## How the biaxial strain in the (001) plane controls the density of ZrTi3Si4 (Pm)

For ZrTi3Si4 (Pm), the density depends on the biaxial strain in the (001) plane. The aim is a density of 4.692 g/cm³, within 0.007 g/cm³. We calculate it with PET-OMat-S in UPET. Runs are possible at -3, -2, -1 and 0 %, and at no other setting.

The first setting is -3 %. It gives 4.738 g/cm³.

The current value is too high. We recall that stretching a crystal usually lowers its density. This points to -2 % as the next setting, and the calculation gives 4.689 g/cm³. The target of 4.692 g/cm³ is thus met. The search required two runs.